At which strain along [1-100] under uniaxial stress does TaS2 (CdI2 type) have a Fermi velocity of 5.69 ×10⁵ m/s, within 0.01 ×10⁵ m/s? We answer this question with PBE+D3(BJ) calculations in the unnamed plane-wave code. The calculations are possible at -1, -0.5, 0, +0.5 and +1 % and at no other setting.

The search starts at 0 %, where the result is 5.59 ×10⁵ m/s. The value lies below the target. Since a single run does not tell us the direction, we try +1 % next and obtain 5.47 ×10⁵ m/s. A linear estimate from the last two points puts the target at about -0.83 %. The closest setting available is -1 %, and it yields 5.69 ×10⁵ m/s. The search stops here, with three runs in total, because this value matches 5.69 ×10⁵ m/s closely enough.